A wanted net spin moment per atom for MnFe2Co4Ni5 (Pmmm), reached by changing the pressure

This search looks for the pressure that gives MnFe2Co4Ni5 (Pmmm) a net spin moment per atom of 1.350 μB, within 0.006 μB. All runs use PBEsol in VASP 6.6.1. Calculations can be done for 0, 4, 8 and 12 GPa and for no other settings.

At 12 GPa, the first calculation gives 1.225 μB. An extreme setting was used for the first run. The value it gave was too low. The search can only move one way from there. 4 GPa came next. It gave 1.296 μB. By a straight line through the last two results, the target lies near -2.1 GPa. 0 GPa is the closest setting available. It yields 1.350 μB. The value is within the tolerance. The target was 1.350 μB. Runs made: three runs.